**The band gap of crystals that contain cadmium and a search for a target value**

There are 13 crystals that contain cadmium to choose from, and the one wanted has a band gap of 0.48 eV, to within 0.09 eV. Its band gap is found by calculations with PBEsol+D3 in GPAW, done for one candidate after another. A separate method, PBEsol, was used to relax the crystal structures before these calculations were made. Each candidate's mean atomic mass is known in advance and appears in the table below.

```
candidate     structure  mean atomic mass (u)
CdCO3              R-3c                    34
Mg4ZnCdAs4           Pm                    57
Zn2CdHgSe4           Pm                    95
CdSe          rock salt                    96
ZnCdSn2Sb4          I-4                   113
MgGa4CdO8         F-43m                    39
Zn2CdHgSe2S2         Pm                    83
CdTe4S           Pmn2_1                   109
Cd3TeSe2         Cmc2_1                   104
K4CdP2             R-3m                    47
CdSnSb2           I-42d                   119
Ga3Cd5             Pmmm                    96
ZnCdHg10Te12         P1                   155
```

For crystals that contain cadmium, previous calculations suggest that a higher mean atomic mass usually goes together with a smaller value of the band gap. The search made use of this trend. The first candidate is Cd3TeSe2, and its band gap comes out as 0.21 eV. Since the result is below the target, a crystal with a lower mean atomic mass is chosen next. This is Zn2CdHgSe4, whose mean atomic mass is 95 u, and it gives 0.20 eV. Against the rule of thumb, Zn2CdHgSe4 gives a value further from the target. So the mean atomic mass is only a rough guide, and more candidates are tried. Since the result is below the target, a crystal with a lower mean atomic mass is chosen next. This is Zn2CdHgSe2S2, whose mean atomic mass is 83 u, and it gives 0.39 eV. This matches the target of 0.48 eV within the tolerance, so the search among the crystals ends here.